At which strain along [0001] under uniaxial stress does the density of ZrTiGe2O6 (R3m) reach 4.69 g/cm³, within 0.01 g/cm³? We answered this with calculations using optB88-vdW in CP2K 2026.2. Calculations are available only at -2.4, -1.2, 0, +1.2 and +2.4 %, so the answer is limited to these settings.

We started at +2.4 %, which gives 4.63 g/cm³. So far the result is too low. Because stretching a crystal usually lowers its density, the search continued with 0 % and obtained 4.70 g/cm³. The target, 4.69 g/cm³, is thus reached within the tolerance after two runs, and the search ends.